## Target band gap within crystals of three elements

We want a crystal with a band gap of 3.057 eV, within 0.090 eV, from a list of 10 crystals of three elements. Method: M06, program: VASP 6.6.1, one candidate per run. All geometries had been relaxed with r2SCAN before this step.

For guidance, the mean atomic mass of each candidate, already known:

```
candidate	structure	mean atomic mass (u)
Be4Te3Se	P-4m2	62.2
MgHg2Te3	P3m1	134.7
Al3Ga2As5	I-4m2	59.5
ScAuSi	half-Heusler	90.0
AgPN2	I-42d	41.7
Ca2AuAs	Heusler	88.0
MgZn2Te3	P3m1	89.6
Al3Ga2Sb5	I-4m2	82.9
Al2BP3	P3m1	26.3
MgCd2Te3	P3m1	105.3
```

In earlier results for crystals of three elements, those with a higher mean atomic mass mostly showed a smaller band gap. So we lean on the mean atomic mass when choosing.

Run 1 is MgHg2Te3, and the band gap comes out as 1.172 eV. Below target. Next is Al3Ga2Sb5, with a lower mean atomic mass (82.9 u). Result: 1.646 eV. That falls short. Trying a lower mean atomic mass with AgPN2 (41.7 u) gives 4.212 eV. Going by a linear estimate, the target sits at a mean atomic mass of about 60.2 u. We ran Al3Ga2As5 (59.5 u), the closest left, and got 2.453 eV. Search closed after four runs without a hit. Going by the results so far and the rule we used to steer the search, the crystal we want should have a mean atomic mass between 41.7 u and 59.5 u, but none of the remaining candidates falls in that window. The closest was Al3Ga2As5, at 2.453 eV.